How the pressure must be set to reach the wanted volume per atom in Sr2MoO4 (I4/mmm)

The volume per atom of Sr2MoO4 (I4/mmm) is to be brought to 13.16 Å³, within 0.03 Å³, by choosing the pressure. Each run is a PBEsol calculation in VASP 6.6.1. The available settings are 0, 2, 4 and 8 GPa. Runs cannot be performed anywhere else.

We start at 0 GPa and obtain 13.80 Å³.
At present the value is too high. It is known that pressure lowers the volume per atom, so the search moves to 4 GPa. This gives 13.46 Å³.
Linearly, the target would lie at about 7.5 GPa. The closest setting available is 8 GPa. It gives 13.16 Å³.
This is within the tolerance of the target, so the search ends here.